Of 10 crystals of four elements, the one whose bulk modulus equals 158 GPa to within 5 GPa is to be identified. Calculations are done singly, with PBEsol using VASP.

Earlier calculations provide the mean nearest-neighbour distance for every candidate, as given in the following table.

```
candidate,structure,mean nearest-neighbour distance (Å)
SrZnAsF,P4/nmm,2.512
SrLi4Se2I2,P4/mmm,2.679
Cs2Cd2I5Br,I4/mmm,3.122
Sr2HfTiO6,P4mm,2.085
MgCdSeS,Cm,2.509
AlCdPS,R3m,2.365
YSc2GaN4,Pmmm,2.202
Cd2SnPbP4,I-4,2.541
YFeNiSi2,I-4m2,2.410
GaIn2Te2Se,P3m1,2.935
```

Earlier results for crystals of four elements show that those with a larger mean nearest-neighbour distance mostly have a lower bulk modulus. This trend guides the choice of candidates here. First, GaIn2Te2Se was calculated, giving 50 GPa. The value lies below the target. The next calculation was for YFeNiSi2, which has a smaller mean nearest-neighbour distance (2.410 Å), and the result was 155 GPa. This identifies the crystal in question, and no further candidates were examined.